### Required strain along a shortest lattice vector under uniaxial stress for a target electron affinity in Bi3SbTe6 (single layer)

For Bi3SbTe6 (single layer), which strain along a shortest lattice vector under uniaxial stress gives an electron affinity of 4.56 eV within 0.01 eV? Calculations with PBEsol in GPAW answer this. The calculations cover 0, +0.5, +1 and +2 %. No other settings are available.

We begin at 0 % and get 4.43 eV. Too low on the first run, which used an end setting. The remaining settings all lie on one side. Next: +1 %. Result: 4.50 eV. By a straight line through the last two results, the target lies at about +1.86 %. Closest setting: +2 %. It gives 4.56 eV. The result is close enough to 4.56 eV. The search ends here, after three runs.